Calculations with PBEsol in GPAW 26.7.0 were run for ZrGe (rock salt) to find the thickness of a film with (001) faces giving a density of states near the Fermi level of 0.208 states/eV per atom, within 0.001 states/eV per atom. Runs were limited to 5.4, 10.8, 16.2 and 21.6 Å, and the answer was sought among these settings only.

The first run, at 16.2 Å, gave 0.211 states/eV per atom.

Because the value was too high and one run could not tell the direction, the next run was placed at 5.4 Å. It gave 0.423 states/eV per atom.

That moved away from the target, and we turned to the other side with a run at 21.6 Å, which gave 0.208 states/eV per atom.

With this result inside the tolerance, the search was complete after three runs.